# Looking through crystals that contain chlorine for the right band gap

The task is to find which of 12 crystals that contain chlorine has a band gap of 0.68 eV, within 0.10 eV. We shall calculate the band gap with PBE+D3(BJ) in GPAW, taking one candidate after another.

Earlier calculations give the formation energy for every candidate, as shown here.

```
candidate           formation energy (eV/atom)
YTaBr4Cl4 (P2)                           -1.65
VWP2Cl2 (P-6m2)                          -0.06
ScCl3 (R-3)                              -2.28
Ti3Br5ClF6 (C2)                          -2.34
TaMoSb2Cl2 (P-6m2)                       -0.35
SnCl4 (P2/c)                             -1.05
MgZnCl4 (C2/m)                           -1.61
NbFeAs2Cl2 (P-6m2)                       -0.49
ScCuCl2F2 (P4mm)                         -2.20
SiGe2Pb3Cl18 (R32)                       -1.06
In4P3Cl3 (P-1)                           -0.44
CuBiCl4 (C2/m)                           -0.80
```

A helpful pattern from earlier results on crystals that contain chlorine is that a higher formation energy usually comes with a smaller band gap. We follow it when choosing. We start with ScCuCl2F2, whose band gap comes out as 0.00 eV. We are below the target, so we go to Ti3Br5ClF6, whose formation energy is lower at -2.34 eV/atom. This gives 0.63 eV. The result is near enough to 0.68 eV, and this crystal is the one we wanted.